At which strain along [110] under uniaxial stress does the mean nearest-neighbour distance of Nb (bcc) come to 2.858 Å, within 0.003 Å? This was answered with r2SCAN calculations in the unnamed plane-wave code. Runs were possible only at -3, -2, -1 and 0 %.

Run 1 was made at -2 % and gave 2.825 Å. It is known that stretching a crystal usually moves its atoms apart. Because the current value was too low, -1 % was chosen next. It gave 2.842 Å.

A straight line through the last two runs reached the target at about -0.1 %. The nearest available setting, 0 %, gave 2.859 Å. This met the target: at 0 % the result was 2.859 Å, after three runs.

The runs were carried out in the following order.

```
strain (%)  mean nearest-neighbour distance (Å)
-2                                        2.825
-1                                        2.842
0                                         2.859
```